### Finding the biaxial strain in the (11-20) plane at which Zn (hcp) reaches a chosen volume per atom

The aim here is to find the biaxial strain in the (11-20) plane at which the volume per atom of Zn (hcp) reaches 14.13 Å³, within 0.03 Å³. This is done with calculations using PBEsol in GPAW. Calculations can only be carried out at the following settings: 0, +0.75, +1.5 and +2.25 %.

The value at 0 %, the first setting tried, is 14.07 Å³. At this stage the value is too low. Since stretching a crystal usually gives it more volume, the search moved to +0.75 %, and the calculation there gave 14.24 Å³. No setting gives a result within the tolerance. The settings 0 % and +0.75 % are next to each other, and the target of 14.13 Å³ falls between their results. Of the two, 0 % comes closest with 14.07 Å³, and a linear interpolation places the target at roughly +0.26 %.